At which strain along [0001] under uniaxial stress does the volume per atom of ZrMoC2 (R-3m) reach 10.92 Å³, to within 0.01 Å³? Calculations with LDA in VASP can answer that. The calculations can only be run at a fixed set of settings: -3.6, -2.4, -1.2 and 0 %.

Starting at 0 %, the calculation gives 11.10 Å³. The result so far is too high, and physics points the way: stretching a crystal usually gives it more volume. Moving accordingly to -2.4 % gives 10.98 Å³. Drawing a straight line through the last two results points to roughly -3.6 %. The closest setting on offer, -3.6 %, yields 10.92 Å³. Close enough: the search is complete.